Which share of Sn replaced by Pb gives BaSnS2 (P2_1/c) a density of 4.593 g/cm³, within 0.050 g/cm³? Runs with PBE in VASP settle it. Only 0, 25, 50, 75 and 100 % are available as settings for the runs.

We start at 0 % and obtain 4.383 g/cm³. With the starting setting at one end of the range giving too low a value, all remaining candidates lie on one side. Running 25 % gives 4.612 g/cm³.

The result is close enough to 4.593 g/cm³, and the search ends here. By interpolation, the setting for exactly 4.593 g/cm³ is about 22.9 %.